### Adjustment of the pressure for a chosen Young's modulus of BaO (rock salt)

This section determines the pressure at which BaO (rock salt) has a Young's modulus of 101.4 GPa, to within 0.6 GPa, using PBEsol calculations in VASP. I could run the calculations only at the following settings: 0, 1.5, 3 and 6 GPa.

I began at 0 GPa, which gave 97.2 GPa. At the extreme setting used first, the result came out too low. This left settings on one side only, and the following run, at 1.5 GPa, gave 101.1 GPa. Since this value lies within the tolerance, no further runs were needed, and the search took two runs in total.